Target: a volume per atom of 13.327 Å³ for Ca2ZrSnO6 (P4/mmm), within 0.030 Å³. Parameter: pressure. Method: rigid-ion Morse in LAMMPS. Settings other than 0, 2.5, 5, 7.5 and 10 GPa cannot be run.

The first run, at 5 GPa, gives 13.168 Å³. So far the value is too low. It is known that pressure lowers the volume per atom. The next setting is therefore 2.5 GPa, which gives 13.342 Å³. At 2.5 GPa, the value of 13.342 Å³ meets the target. No further runs are needed.